**Finding a match in Young's modulus among crystals of space group P-3m1**

I wanted one of 10 crystals of space group P-3m1 with a Young's modulus of 89.53 GPa, within 10.00 GPa. The candidates were calculated one by one with PET-OMat-S in UPET.

The table below lists the formation energy of each candidate, as known from earlier calculations.

```
candidate,formation energy (eV/atom)
Zr8Al4CN3,-1.0215
TiNb3Al2Rh6,-0.5896
HgPd2Se3,-0.3154
CoPtTe2,-0.1379
AlCu2Ag,-0.0178
Sc2TiRu3,-0.5873
TlIr2Si2,0.0156
Ni2IrSi6,-0.3930
ZrCrN2,-0.8935
Sc5RuN6,-1.5704
```

For crystals of space group P-3m1, earlier results suggest that those with a higher formation energy mostly have a lower Young's modulus. That helps narrow down which candidate to try. The first calculation is for CoPtTe2. It gives 70.13 GPa. The value falls short, so the search moves to a lower formation energy. HgPd2Se3, with -0.3154 eV/atom, comes out at 41.80 GPa. HgPd2Se3 went in the opposite direction to what the formation energy suggested, so the formation energy is only a rough guide. Since the result is below the target, I picked a crystal with a lower formation energy, Sc2TiRu3 with -0.5873 eV/atom, and got 166.51 GPa. The linear estimate from the last two results is a formation energy of about -0.4195 eV/atom. Ni2IrSi6 comes closest among those left, with -0.3930 eV/atom, and gives 93.67 GPa. This one meets the target of 89.53 GPa, so the search ends here after four runs.